For 13 crystals that contain tellurium, the degree of spin polarisation near the Fermi level is computed one by one with PBE using the unnamed plane-wave code, until a value of 15.1 % within 3.0 % is found. The table below lists the candidates together with their volume per atom, as obtained in earlier calculations.

<table>
<tr><th>candidate</th><th>structure</th><th>volume per atom (Å³)</th></tr>
<tr><td>CrNiTe2</td><td>P-3m1</td><td>20.056</td></tr>
<tr><td>NdTe</td><td>rock salt</td><td>33.476</td></tr>
<tr><td>FeCuTeO</td><td>P3m1</td><td>17.265</td></tr>
<tr><td>Zr6MnTe2</td><td>P-62m</td><td>21.402</td></tr>
<tr><td>MnCdTe2</td><td>P4/mmm</td><td>26.763</td></tr>
<tr><td>Mn3CdTe4</td><td>P-3m1</td><td>24.718</td></tr>
<tr><td>Mn3TeS2</td><td>P3m1</td><td>24.959</td></tr>
<tr><td>VTeO</td><td>Cmmm</td><td>16.772</td></tr>
<tr><td>Cr3Te4</td><td>C2/m</td><td>24.750</td></tr>
<tr><td>MnPtTe2</td><td>P-3m1</td><td>22.318</td></tr>
<tr><td>PrSbTe</td><td>P4/nmm</td><td>30.124</td></tr>
<tr><td>SmSbTe</td><td>P4/nmm</td><td>30.349</td></tr>
<tr><td>FeGe3Te2SeS</td><td>Pm</td><td>25.137</td></tr>
</table>

Earlier results for crystals that contain tellurium show that a larger volume per atom mostly goes with a higher degree of spin polarisation near the Fermi level. This is used to guide the choice of candidates.

The first candidate is NdTe, and its degree of spin polarisation near the Fermi level comes out as 89.0 %. As the value lies above the target, Zr6MnTe2 is selected, having a smaller volume per atom of 21.402 Å³. It gives 15.6 %. The crystal looked for is thus identified, its result matching the target of 15.1 %.